Calculations with HSE06 in VASP were performed for one candidate at a time, to identify which of 12 crystals that contain bismuth has a band gap of 1.478 eV within 0.100 eV. The calculations used crystal structures that had been relaxed with PBEsol.

The candidates and their known values of mean atomic mass are given in the table below.

```json
[
  {"candidate": "BiSbS3 (Cc)", "mean atomic mass (u)": 85.4},
  {"candidate": "Ca12Bi2Sb3PO3 (Fmm2)", "mean atomic mass (u)": 64.0},
  {"candidate": "LaAl2BiO6 (R32)", "mean atomic mass (u)": 49.8},
  {"candidate": "Li2BiAsO6 (R3)", "mean atomic mass (u)": 39.4},
  {"candidate": "Na2VBiO6 (R3)", "mean atomic mass (u)": 40.2},
  {"candidate": "Ba3BiN (P6_3/mmc)", "mean atomic mass (u)": 127.0},
  {"candidate": "Na2BiSbO6 (R3)", "mean atomic mass (u)": 47.3},
  {"candidate": "Sc2TiBiO6 (R3)", "mean atomic mass (u)": 44.3},
  {"candidate": "BiTeS (C2/m)", "mean atomic mass (u)": 122.9},
  {"candidate": "In2BiSb (P4mm)", "mean atomic mass (u)": 140.1},
  {"candidate": "CuBiSeO (P4/nmm)", "mean atomic mass (u)": 91.9},
  {"candidate": "GaFeBi2O6 (R3)", "mean atomic mass (u)": 64.0}
]
```

Among crystals that contain bismuth, a higher mean atomic mass has mostly gone with a smaller band gap in earlier results, and the selection was made accordingly.

1. First, In2BiSb was calculated. The result is 0.000 eV.
2. This is below the target, so a crystal with a lower mean atomic mass was chosen next: CuBiSeO, whose mean atomic mass is 91.9 u. It gives 1.246 eV.
3. The linear estimate from the last two results is a mean atomic mass of about 82.9 u. The closest remaining candidate is BiSbS3, with 85.4 u, and it yields 1.033 eV.
4. BiSbS3 moved the result away from the target. The mean atomic mass thus does not fully govern the outcome, and the search was continued. To raise the result, a candidate with a lower mean atomic mass was selected: Ca12Bi2Sb3PO3, with 64.0 u. It gives 1.574 eV.

The result matches the target of 1.478 eV within the tolerance, so this is the crystal sought.